A crystal with a prescribed density from among crystals of two elements

Which of 9 crystals of two elements reaches a density of 6.61 g/cm³, within 0.40 g/cm³? To answer this, I computed the density of one candidate at a time with PBE in VASP 6.6.1. The following table lists the mean atomic mass, already known for every candidate.

```
candidate            mean atomic mass (u)
Bi5O2 (I4/mmm)                      153.8
BaSc (CsCl type)                     91.1
TaC (rock salt)                      96.5
Al2O (antifluorite)                  23.3
Sb2Se3 (P4/mbm)                      96.1
TaCd3 (Cu3Au type)                  129.5
GaSb (Immm)                          95.7
ReF (WC type)                       102.6
Al2As5 (P3m1)                        61.2
```

Among crystals of two elements, a higher mean atomic mass has in earlier calculations mostly gone together with a higher density, and I relied on this to choose the next candidate.

The search opened with BaSc, which yielded 3.90 g/cm³. Since the result is below the target, the next candidate was ReF, with a higher mean atomic mass of 102.6 u. This gave 13.60 g/cm³. A straight line through the last two results puts the target at a mean atomic mass of about 94.3 u. Of the remaining candidates, GaSb comes closest, at 95.7 u, and it gave 6.66 g/cm³. With this result inside the tolerance, I identified this crystal as the one sought.